This search looks for the strain along a shortest lattice vector under uniaxial stress that gives WS2 (single layer) a band gap of 2.230 eV, with a tolerance of 0.005 eV. All runs use HSE06 in VASP 6.6.1. The crystal structures were relaxed beforehand with r2SCAN. Runs are available only at -0.5, 0, +0.5 and +1 %.

At 0 %, the first result is 2.297 eV. Since the value is too high and its trend unknown, the next run goes to -0.5 % and gives 2.326 eV. By a straight line through the two latest values, the target lies at about +1.16 %. At +1 %, the nearest setting, the result is 2.228 eV. This is within the tolerance. The search ends after three runs.